Selection among films that contain germanium by work function

The target is a work function of 4.263 eV, within 0.050 eV. The candidates are 14 films that contain germanium. One candidate at a time is calculated with PBEsol in the unnamed plane-wave code.

The table below lists one value per candidate. That value is the mean nearest-neighbour distance, taken from earlier calculations.

<table>
<tr><th>candidate</th><th>crystal structure</th><th>film</th><th>mean nearest-neighbour distance (Å)</th></tr>
<tr><td>Pt4SiGe2C(001)</td><td>–</td><td>11 Å, C at the surface</td><td>2.2009</td></tr>
<tr><td>SrAlGe(11-20)</td><td>–</td><td>11 Å, Al at the surface</td><td>2.7610</td></tr>
<tr><td>HfTiSi3Ge(100)</td><td>–</td><td>9 Å, Ge at the surface</td><td>2.5608</td></tr>
<tr><td>Hf5Ge3Pb2Te5(100)</td><td>–</td><td>10 Å, Pb at the surface</td><td>2.8584</td></tr>
<tr><td>Si2Ge4Sn3C(100)</td><td>Imm2</td><td>6.0 Å</td><td>2.2777</td></tr>
<tr><td>Si3Ge4C(11-20)</td><td>R3m</td><td>7.5 Å</td><td>2.2209</td></tr>
<tr><td>LaCuAuGe2(100)</td><td>I-4m2</td><td>10.7 Å</td><td>2.6271</td></tr>
<tr><td>TiSiGe(100)</td><td>C2/c</td><td>8.5 Å</td><td>2.5486</td></tr>
<tr><td>LaTiGe2(001)</td><td>Cmcm</td><td>10.4 Å</td><td>2.6956</td></tr>
<tr><td>Th3Ge2(101)</td><td>P4/mbm</td><td>3.6 Å</td><td>2.8967</td></tr>
<tr><td>W3Si4Ge2(010)</td><td>C2/m</td><td>9.2 Å</td><td>2.5447</td></tr>
<tr><td>GeSe2(110)</td><td>Pa-3</td><td>7.2 Å</td><td>2.4326</td></tr>
<tr><td>GeSn3C2(11-20)</td><td>P3m1</td><td>5.6 Å</td><td>2.1468</td></tr>
<tr><td>W3Si5Ge(010)</td><td>Fmm2</td><td>13.7 Å</td><td>2.5417</td></tr>
</table>

Earlier results for films that contain germanium show a trend. Those with a larger mean nearest-neighbour distance mostly have a smaller work function. This guides the choice of candidate.

Candidate one is LaCuAuGe2(100). The calculated value is 4.034 eV. The value is too low. The search moves to a smaller mean nearest-neighbour distance. For W3Si5Ge(010), with 2.5417 Å, the result is 4.441 eV. If the last two results are joined by a straight line, the target corresponds to a mean nearest-neighbour distance of roughly 2.5790 Å. Among those not yet calculated, HfTiSi3Ge(100) (2.5608 Å) is nearest, and the result is 4.114 eV. The result falls short. Next comes W3Si4Ge2(010), with a smaller mean nearest-neighbour distance of 2.5447 Å. The calculation gives 4.523 eV. This is above the target. The next candidate should have a larger mean nearest-neighbour distance. The choice is TiSiGe(100) (2.5486 Å), which gives 4.271 eV. With this result the search is complete after five runs. This crystal is the answer.